Worked exercise: using PET-OMat-S in UPET, determine the biaxial strain in the (100) plane for which the density of NbP (I4_1md) equals 6.424 g/cm³ to within 0.009 g/cm³. The calculations can be carried out only at the following settings: -2.4, -1.6, -0.8 and 0 %.

The first run, at 0 %, gives 6.364 g/cm³. It is known that stretching a crystal usually lowers its density. With the present result too low, that points us towards -1.6 %, and the calculation there gives 6.487 g/cm³. The straight line through the last pair of points crosses the target at about -0.78 %, so the next run is at -0.8 %, the nearest setting. It yields 6.428 g/cm³. We are within the tolerance, so the search is complete.